The question is at which thickness of a film with (101) faces the net spin moment per atom of MnSn2 (I4/mcm) reaches 1.110 μB, within 0.007 μB. I answered it with r2SCAN calculations in VASP. All geometries come from an earlier relaxation with PBEsol. Runs are restricted to the following settings: 4.1, 6.2, 8.2 and 10.3 Å.

A first calculation at 10.3 Å returns 0.971 μB. The first result, taken at the outermost setting, was under the target. The search can only move one way from there, so 8.2 Å followed, giving 1.000 μB. The direction was right, but the step was too small. Going further to 4.1 Å gives 1.110 μB. The value is acceptably close to 1.110 μB, so no further runs are needed.